### Mo2SeS3 (single layer): finding the strain along a shortest lattice vector under uniaxial stress that gives a chosen minimum direct gap

We want to find the strain along a shortest lattice vector under uniaxial stress at which Mo2SeS3 (single layer) has a minimum direct gap of 2.193 eV, allowing a tolerance of 0.007 eV. The calculations use HSE06@PBE in GPAW. Before these calculations, all structures were relaxed with r2SCAN. Only the settings -1.5, -0.75, 0, +0.75 and +1.5 % were available for the runs.

The initial setting is +0.75 %, and it gives 2.110 eV.

This is too low, and a single run does not show which way to go. A second run at −0.75 % gives 2.177 eV.

That moved in the right direction, though not far enough. Continuing to −1.5 % gives 2.212 eV.

No setting among those available is within the tolerance. The results for the neighbouring settings −1.5 % and −0.75 % enclose the target of 2.193 eV, and the nearer one is −0.75 % with 2.177 eV. If the result varies linearly between them, the target corresponds to about −1.09 %.